Target: a volume per atom of 13.306 Å³ (tolerance 0.010 Å³) for Ba2CaNb3O9 (Cmmm), adjusted through the strain along [100] under uniaxial stress. Method: PBEsol, the unnamed code. The computed settings are restricted to -2, -1, 0, +1 and +2 %.

At 0 %, the first calculation yields 13.207 Å³. The value obtained so far is too low, and stretching a crystal usually gives it more volume. The search therefore moved to +1 %, where the result is 13.256 Å³.

A linear estimate based on the last two runs gives about +2.0 %. Of the available settings, +2 % is closest. It yields 13.306 Å³. This value lies within the tolerance of the target, and the search stops here.